We search 12 crystals that contain carbon for one with a density of 5.54 g/cm³ (to within 0.30 g/cm³), calculating candidates one by one with PET-OMat-S in UPET 0.3.1. Each candidate's mean atomic mass is already available, as shown below.

| candidate | structure | mean atomic mass (u) |
|---|---|---|
| Ta5NbC6 | Pmmm | 89.1 |
| TaVCN | P-6 | 64.5 |
| Zr2Hf2CN3 | P-6m2 | 74.2 |
| ZrSi7Ge3C5 | Pm | 35.4 |
| Si7C | P3m1 | 26.1 |
| Ti3CdC | Pm-3m | 53.6 |
| ZrSiSnC | Pmm2 | 62.5 |
| Ti3CN2 | C2/m | 30.6 |
| PrRu3C2 | P6/mmm | 78.0 |
| TaNbV2CN3 | P4mm | 53.7 |
| HfNb2CN2 | P3m1 | 67.4 |
| Hf3CrC2N2 | P4mm | 79.9 |

For crystals that contain carbon, earlier results suggest that the density is mostly higher where the mean atomic mass is higher, and the search follows this trend.

1. Our first calculation, for Ti3CN2, yields 5.18 g/cm³.
2. The result is below the target. Next is ZrSi7Ge3C5, with a higher mean atomic mass of 35.4 u, giving 4.27 g/cm³.
3. Against expectation, ZrSi7Ge3C5 moved the result away from the target. The mean atomic mass is clearly only part of the picture, and we continue. Since the value falls short, we try Ti3CdC, whose mean atomic mass is higher at 53.6 u. It gives 5.83 g/cm³.

The search ends here, since this crystal is the one that matches 5.54 g/cm³.